Search among crystals of space group Pm for a target band gap

Which of 16 crystals of space group Pm has a band gap of 2.67 eV, within 0.10 eV? Candidates are calculated one by one, using LDA in GPAW 26.7.0. All structures were first relaxed at the r2SCAN level.

Known values of mean atomic mass for the candidates are as follows.

```
candidate,mean atomic mass (u)
Ta3NbO10,57
Pd3PtSi2Ge2,89
HfSi2GeO8,36
TaNb2VO10,41
CaCdBi4O12,66
CoNi2PtB4,52
GaInSbAs,95
ScAl3N4,23
ZnHg3SeS3,105
Ga3In3Sb5P,99
ScAl3Ga4N8,32
Zn3PbTe2Se2,102
Al3Ga2InN6,35
NiPd3Si3Ge,67
Sc2AlIn3N6,45
Zr2NiPtSi4,69
```

In crystals of space group Pm, earlier calculations show the band gap tending to be smaller when the mean atomic mass is higher. Candidates are chosen with this in mind.

1. Starting with GaInSbAs, the band gap comes out at 0.00 eV.
2. The value falls short of the target. We therefore moved to HfSi2GeO8, whose mean atomic mass is lower at 36 u, and obtained 1.85 eV.
3. Next comes ScAl3N4, chosen for its lower mean atomic mass of 23 u because the last result was too low, and it yields 3.54 eV.
4. From the last two results, a linear estimate puts the target at a mean atomic mass of roughly 30 u. Among those left, ScAl3Ga4N8 is nearest with 32 u. It yielded 2.86 eV.
5. The last two results, joined by a straight line, point to a mean atomic mass of about 35 u. Al3Ga2InN6, with 35 u, is the closest remaining candidate and gives 1.93 eV.

Outcome: no match found. The guiding rule, taken together with the results so far, places the mean atomic mass of the required crystal between 32 u and 35 u. No untried candidate lies in that interval. Closest result recorded: ScAl3Ga4N8, with 2.86 eV.